Which of 12 crystals that contain tellurium has a bulk modulus of 42.96 GPa, to within 0.50 GPa? We calculate the bulk modulus one candidate at a time with PET-MAD-S 1.6 in UPET.

The volume per atom of each candidate is known from previous calculations and is given in the table.

| candidate | volume per atom (Å³) |
|---|---|
| CdTe (rock salt) | 28.220 |
| GaCuTe2 (I4_1/amd) | 22.731 |
| Cd2HgTe2S (P3m1) | 31.911 |
| Zn3Cd5Te2Se2S4 (Cm) | 26.091 |
| ZnAg2GeTe2Se2 (P1) | 27.600 |
| Hg5Te4S (I4/mmm) | 27.264 |
| Zn2TeSe (P3m1) | 25.628 |
| Cu2HgGeTe4 (Aem2) | 29.074 |
| Sn2Bi2Te5 (Cm) | 35.450 |
| Hg4Te2SeS (P3m1) | 31.672 |
| Cd4TeSeS2 (P-4m2) | 28.485 |
| Hg5Te2Se2S (R3m) | 31.288 |

Earlier results for crystals that contain tellurium show that those with a larger volume per atom mostly have a lower bulk modulus. This guides the choice of candidates.

The search begins with GaCuTe2. Its calculated bulk modulus is 61.29 GPa.

We need a lower value, so we choose Hg5Te2Se2S with its larger volume per atom of 31.288 Å³. It gives 42.63 GPa.

This crystal meets the target of 42.96 GPa, so the search stops after two runs.